Among 14 crystals that contain hafnium, one with a formation energy of −0.51 eV/atom (tolerance 0.10 eV/atom) is sought. Candidates are calculated one after the other with PBEsol in SIESTA 5.4.2. For all candidates, the mean atomic mass is known in advance. The values are as follows.

| candidate | mean atomic mass (u) |
|---|---|
| Hf2TiN3 (I4/mmm) | 74 |
| Hf2TiNbO8 (I-4m2) | 52 |
| Hf5GeN8 (Pm) | 77 |
| HfGaAu2 (Heusler) | 161 |
| Sr2HfSnO6 (P4/mmm) | 57 |
| ZrHfO4 (R-3m) | 56 |
| Zr2HfCN2 (P3m1) | 67 |
| Zr3HfMo2N6 (P-3m1) | 61 |
| HfTa3N4 (R-3m) | 97 |
| ZrHf7N8 (P-6m2) | 91 |
| KSrHfBiO6 (P4_2/mmc) | 61 |
| Hf4NiP (P4/mcc) | 134 |
| HfNbW2Si4 (Pmm2) | 94 |
| Hf4W3MoSi8 (Pm) | 99 |

In earlier results for crystals that contain hafnium, crystals with a higher mean atomic mass were mostly found to have a higher formation energy. This is taken into account when selecting the next candidate. The first candidate is KSrHfBiO6, and its formation energy comes out as −2.38 eV/atom. This is too low, so a crystal with a higher mean atomic mass is next: Hf4W3MoSi8, whose mean atomic mass is 99 u. It gives −0.45 eV/atom. The search is complete after two runs, with this crystal as the result.